### Selecting among crystals of four elements by minimum direct gap

Which of 13 crystals of four elements has a minimum direct gap of 3.1 eV, within 0.1 eV? The minimum direct gap is calculated with mBJ in VASP 6.6.1, one candidate at a time. Structures used here come from an earlier relaxation with PBEsol. Known values of the mean atomic mass for all candidates are given below.

```
candidate    structure  mean atomic mass (u)
ZnSi2GeO7           C2                    28
NaTi2BiO6         P4mm                    42
Mg5Zn3Se7S         R3m                    56
NaZnHI2           Pmmm                    69
GaCd2AgO4         P2/m                    58
KNaMgF4           I4mm                    23
Zr4Zn3SnO12       Im-3                    44
Mg2CdSnO4         I4mm                    43
ScAlInN3          I4mm                    38
Zr2TiSiO8        I-4m2                    32
LiInH2F2           R3m                    27
LuCuPI            P3m1                    99
SrHfAl2O6          R32                    42
```

The choice among crystals of four elements is guided by earlier results. Within crystals of four elements, a higher mean atomic mass mostly comes with a smaller minimum direct gap. Zr4Zn3SnO12 comes first and gives a minimum direct gap of 3.9 eV. With the value too high, the next candidate is Mg5Zn3Se7S, with a higher mean atomic mass (56 u). It yields 3.0 eV. The search ends with this crystal, which meets the target of 3.1 eV after two runs.